We look among 9 crystals with the antifluorite structure for one with a band gap of 0.973 eV, within 0.100 eV. The band gap is calculated with PBEsol+SOC in FLEUR MaX-R8.1, one candidate after another. The geometries entering these calculations come from an earlier relaxation with PBEsol. The table below gives the mean atomic mass of each candidate, which is known beforehand.

| candidate | mean atomic mass (u) |
|---|---|
| Li2Te | 47.2 |
| K2Pt | 91.1 |
| Na2S | 26.0 |
| Al2Au | 83.6 |
| Ga2Pt | 111.5 |
| Li2O | 10.0 |
| Na2Se | 41.7 |
| Na2O | 20.7 |
| Na2Te | 57.9 |

For crystals with the antifluorite structure, earlier results indicate that the band gap is mostly smaller where the mean atomic mass is higher. The choice of candidates follows this trend. We begin with Na2S, whose band gap comes out at 2.397 eV. We are above the target, so a crystal with a higher mean atomic mass comes next. For Na2Te, with 57.9 u, the value is 1.770 eV. A straight line through the last two results puts the target at a mean atomic mass of about 98.4 u. Of the candidates left, K2Pt comes nearest, at 91.1 u, and it gives 1.006 eV. Since the result falls within the tolerance, the search ends with this crystal.